The search covers 11 crystals of space group I-4m2 that contain phosphorus, looking for a minimum direct gap of 1.17 eV give or take 0.06 eV. Each candidate is calculated in turn, with r2SCAN in GPAW 26.7.0. Relaxation of the structures was done first, with PBEsol.

Below are the candidates and their already known mean atomic mass.

```
candidate  mean atomic mass (u)
Al3Sb2P                      59
AlB2PN2                      18
GaIn2AsP2                    73
Al2InP3                      44
Al3AsP2                      36
SrLiGaP2                     45
Al3P2N                       26
Al3As2P                      44
AlGa2As2P                    58
BaLiGaP2                     55
In3SbP2                      88
```

Earlier results suggest a rule for crystals of space group I-4m2 that contain phosphorus. Those with a higher mean atomic mass mostly show a smaller minimum direct gap, and the next candidate is picked accordingly. For Al2InP3, the first candidate, the minimum direct gap is 2.14 eV. Since the value is too high, GaIn2AsP2 is chosen for its higher mean atomic mass of 73 u. Its result is 0.91 eV. Joining the last two points with a straight line gives a mean atomic mass near 67 u. Al3Sb2P, with 59 u, is nearest among the rest and gives 1.20 eV. Having found the crystal that meets the target, the search stops after three runs.